Among 10 crystals of two elements, we look for one whose volume per atom equals 16.7 Å³ within 0.5 Å³. Quantum ESPRESSO calculates the volume per atom at the vdW-DF3-opt1 level for one candidate at a time. The mean atomic mass is known beforehand for each candidate:

```
candidate	mean atomic mass (u)
ZnSe (wurtzite)	72
GaSe (R3m)	74
SiC (wurtzite)	20
NiGe2 (fluorite)	68
TiTa (P-3m1)	114
InMo3 (P4/mmm)	101
GaN (P4_2/mnm)	42
HgSe (zinc blende)	140
Sc2Se3 (Pnma)	65
ZrS3 (P2_1/m)	47
```

For crystals of two elements, earlier results link a higher mean atomic mass to a larger volume per atom in most cases, and the search follows this trend.

Starting with TiTa, we obtain 17.5 Å³. To bring the value down, we pick a crystal with a lower mean atomic mass, InMo3 at 101 u. It gives 16.9 Å³. That result matches the target within the tolerance, and this crystal is the one the search looks for.